### Crystals that contain magnesium screened by band gap

The question is which of 13 crystals that contain magnesium reaches a band gap of 3.142 eV to within 0.300 eV. Candidates are calculated one after another with HSE06@PBE in GPAW. Before these calculations, all structures were relaxed with PBE. Known mean atomic mass of the candidates:

| candidate | structure | mean atomic mass (u) |
|---|---|---|
| Mg3ZnSe4 | Cm | 56.77 |
| MgZnTe2O8 | P2 | 39.41 |
| RbMgF3 | cubic perovskite | 33.35 |
| MgZn4Cd3Se8 | P3m1 | 78.43 |
| Na3YMgSe4 | P-43m | 55.34 |
| SrMg2N2 | P-3m1 | 32.85 |
| K2MgPbO4 | F-43m | 46.71 |
| KMgF3 | cubic perovskite | 24.08 |
| Mg2Hg4SeS5 | P3m1 | 90.85 |
| Mg3B2O6 | Pnnm | 17.32 |
| MgZnAl4O8 | F-43m | 23.26 |
| MgCdO2 | P4/mmm | 42.18 |
| MgZn2Hg3S6 | P3m1 | 79.10 |

Within crystals that contain magnesium, the mean atomic mass and the band gap have so far tended to move in opposite directions, those with a higher mean atomic mass mostly having a smaller band gap. This informs the selection.

The search starts with MgZn2Hg3S6, which gives 1.221 eV.

The result falls short of the target. The next candidate therefore has a lower mean atomic mass: Mg3ZnSe4 (56.77 u), which gives 2.913 eV.

The result matches the target of 3.142 eV, so this crystal is the one looked for, found after two runs.